### A search among films with (11-20) faces for a crystal with a given ionisation energy

This search looks among 14 films with (11-20) faces for one whose ionisation energy is 6.06 eV within 0.08 eV, calculating candidates one by one with LDA in CP2K. The crystal structures used here had been relaxed beforehand with a different method, PBE.

The band gap of each candidate is known from earlier calculations and is listed in the following table.

| candidate | crystal structure | film | band gap (eV) |
|---|---|---|---|
| Ga5As3P2(11-20) | R3m | 4.0 Å | 1.624 |
| Si3C(11-20) | P3m1 | 6.8 Å | 0.156 |
| MgSnN2(11-20) | P-6m2 | 3.7 Å | 0.285 |
| Y3In2N5(11-20) | R-3m | 3.4 Å | 0.584 |
| GaAlN2(11-20) | P3m1 | 7.9 Å | 2.022 |
| In5Sb2As2P(11-20) | R3m | 6.7 Å | 0.458 |
| Al2In3As2P3(11-20) | R3m | 8.3 Å | 1.292 |
| Si2Ge3Sn(11-20) | P3m1 | 6.2 Å, H-capped | 1.280 |
| ZnHg4S5(11-20) | R3m | 8.3 Å | 0.884 |
| CaAl2SiPb(11-20) | P3m1 | 4.3 Å | 0.765 |
| Al2Ga2InSb5(11-20) | R3m | 4.5 Å | 1.138 |
| Al2GaInN4(11-20) | P3m1 | 6.5 Å | 1.389 |
| Cs6IClO2(11-20) | P-6m2 | 16.2 Å | 1.004 |
| ScInCdO4(11-20) | R3m | 7.0 Å | 1.355 |

For films with (11-20) faces, earlier results indicate that the ionisation energy is mostly higher where the band gap is larger, and the search made use of this.

The search starts with Si2Ge3Sn(11-20), for which the ionisation energy is 4.58 eV. This is too low, so a crystal with a larger band gap comes next: GaAlN2(11-20), whose band gap is 2.022 eV. It gives 5.99 eV. Its value matches the target of 6.06 eV within the tolerance, so this crystal is the one the search was looking for.